We require the biaxial strain in the (110) plane that brings the density of Ca2SiO4 (I4/mmm) to 3.869 g/cm³ (tolerance 0.009 g/cm³). Runs were made with SIESTA at the vdW-DF-cx level. Only the settings -1, 0, +1 and +2 % are available for calculation.

The first run, at 0 %, gives 3.811 g/cm³. It is known that stretching a crystal usually lowers its density. As the present value is too low, the next run uses -1 %, which returns 3.871 g/cm³. That is close enough to the target, and the search stops at this point.